We search 8 crystals that contain boron for one with a band gap of 2.123 eV, allowing 0.090 eV either way. Each candidate is calculated on its own, with PBE0 in PySCF 2.15.1. Keep in mind that the structures were first relaxed with r2SCAN, and only then were the values calculated with another method. The table below lists the mean atomic mass of each candidate, which we already know.

```
candidate        mean atomic mass (u)
B4PN3 (P-43m)                      15
AlBP2 (Pmn2_1)                     25
BN (wurtzite)                      12
BAs (wurtzite)                     43
BP (wurtzite)                      21
Al2BSb3 (I-4m2)                    72
AlBP2 (P-4m2)                      25
GaB2As3 (P3m1)                     53
```

To choose well, we use what earlier results show for crystals that contain boron, namely that a higher mean atomic mass mostly comes with a smaller band gap.

1. The first candidate is B4PN3, which gives 3.683 eV.
2. The value is above the target. We move to a higher mean atomic mass and pick AlBP2 (P-4m2), with 25 u, which gives 2.166 eV.

This crystal matches the target of 2.123 eV, so we are done after two runs.